# Finding the biaxial strain in the (001) plane at which Mg4ZnO5 (I4/m) reaches a wanted in-plane stress

This search targets an in-plane stress of 3.35 GPa (within 0.60 GPa) for Mg4ZnO5 (I4/m), varying the biaxial strain in the (001) plane. All runs use PBEsol in VASP. Runs can be performed at -2, -1, +1 and +2 %, but not at any intermediate setting.

The first calculation, at -1 %, yields -3.39 GPa. Because more stretching needs more tensile stress, a value that is too low points toward +1 %. That run gives 2.97 GPa. This is within the tolerance, so the search ends here after two runs.